The task is to find the strain along [0001] under uniaxial stress at which AlAg (R-3m) has a volume per atom of 17.14 Å³, within 0.01 Å³. Calculations with PBE, run in Quantum ESPRESSO, provide the answer. The available runs cover 0, +0.8, +1.6 and +2.4 % and nothing in between.

Starting from 0 %, the calculation gives 16.97 Å³. The value so far is too low. Since stretching a crystal usually gives it more volume, the next setting to try is +0.8 %, which gives 17.03 Å³. A straight line through the last two runs reaches the target at about +2.27 %. The nearest available setting is +2.4 %, which gives 17.14 Å³. This result falls inside the tolerance, and the search stops here.